# Which of the crystals of space group I-42d has the wanted minimum direct gap

The question is which of 12 crystals of space group I-42d has a minimum direct gap of 0.807 eV, within 0.100 eV. We calculate the minimum direct gap with r2SCAN in GPAW 26.7.0, one candidate at a time. One thing to keep in mind: the structures were relaxed beforehand with a different method, PBEsol. What we already know for every candidate is the mean atomic mass, listed here.

```
candidate  mean atomic mass (u)
GaCuTe2                    97.1
MgSiAs2                    50.6
NaGaTe2                    87.0
RbInS2                     66.1
InCuTe2                   108.4
ZnSnAs2                    83.5
AlCuTe2                    86.4
Ge2SiN4                    32.8
GaInP2                     61.6
AgGaS2                     60.4
SiGe2Sn                    73.0
LiPN2                      16.5
```

So for crystals of space group I-42d, the earlier results suggest a rule: when the mean atomic mass is higher, the minimum direct gap is mostly smaller. We use that to pick candidates.

1. For the first run we take ZnSnAs2 and get 0.361 eV.
2. Too low. We go to a lower mean atomic mass and take SiGe2Sn, whose mean atomic mass is 73.0 u. That gives 0.779 eV.

That meets the target of 0.807 eV within the tolerance, so this crystal is the answer. The search took two runs.